Identifying a crystal with a given maximum zone-centre phonon frequency without LO shift among crystals of three elements

The task is to find, among 14 crystals of three elements, a crystal whose maximum zone-centre phonon frequency without LO shift is 672.63 cm⁻¹, within 20.00 cm⁻¹. Each candidate is calculated in turn with PET-OMat-S as implemented in UPET 0.3.1. Values of the bulk modulus are already available for all candidates from earlier calculations and are summarized in the following table.

```
candidate     structure  bulk modulus (GPa)
Al4CuIr5         P4/mmm                 223
GdV2Ge2          I4/mmm                 112
Ta2AlIr            Pmmm                 205
LiMgSb     half-Heusler                  41
Cd5Hg2S7            R3m                  52
Al2Ni5Pd         I4/mmm                 179
Li2GaNi3           R-3m                  96
TiVSi            P4/nmm                 149
TiTaN2              P-6                 257
AlCo2Cu          P4/mmm                 166
Al5Co4Pt         P4/mmm                 177
NiCu3Ag2           C2/m                 128
Al5Co3Rh2         P-6m2                 107
MnIrB4             Pmm2                 277
```

For crystals of three elements, earlier results indicate that the maximum zone-centre phonon frequency without LO shift is mostly higher when the bulk modulus is higher. The search makes use of this.

The search begins with Al5Co3Rh2. Its maximum zone-centre phonon frequency without LO shift is 299.93 cm⁻¹. The value falls short of the target, so we turn to a higher bulk modulus and calculate TiTaN2 (257 GPa), which yields 685.58 cm⁻¹. No further crystals need to be examined, since this one meets the target within the tolerance.